Finding the pressure that gives H5C9Cl (P-1) a chosen minimum optical phonon frequency

Let us ask at what pressure the minimum optical phonon frequency of H5C9Cl (P-1) equals 33.5 cm⁻¹, allowing a tolerance of 0.4 cm⁻¹. The answer comes from calculations with r2SCAN+D3(BJ), made in the unnamed plane-wave code. Calculations are available only at the following settings: 0, 2, 4 and 6 GPa.

We begin at 0 GPa and obtain 25.1 cm⁻¹. A value that is too low at the very edge of the range leaves only one side to search. Of the settings on that side, 2 GPa comes next. It gives 30.7 cm⁻¹.

The step was in the right direction but too short. A run further on, at 4 GPa, gives 32.7 cm⁻¹. This is closer, but not yet close enough. Going further in the same direction, to 6 GPa, we obtain 33.7 cm⁻¹. This is close enough to the target, and no further run is needed.

For reference, the runs are gathered below in the sequence in which they were performed.

```
pressure (GPa)  min. optical phonon at Γ (cm⁻¹)
0                                          25.1
2                                          30.7
4                                          32.7
6                                          33.7
```